Question: which biaxial strain in the (001) plane gives NiRuSi2 (P2_1) a density of 7.76 g/cm³, within 0.01 g/cm³? It is answered by runs with PBEsol in VASP. Runs can be done only at -3.6, -2.4, -1.2 and 0 %.

A first calculation at 0 % yields 7.50 g/cm³.
So far the result is too low, and stretching a crystal usually lowers its density. This points to −1.2 % as the next setting. It gives 7.59 g/cm³.
By a linear estimate from the last two runs, the target lies near −3.5 %. The closest setting available, −3.6 %, gives 7.76 g/cm³.
That result is close enough to the target of 7.76 g/cm³, and the search stops after three runs.

The table below collects every run from the steps above, in the order they were carried out.

| strain (%) | density (g/cm³) |
|---|---|
| 0 | 7.50 |
| −1.2 | 7.59 |
| −3.6 | 7.76 |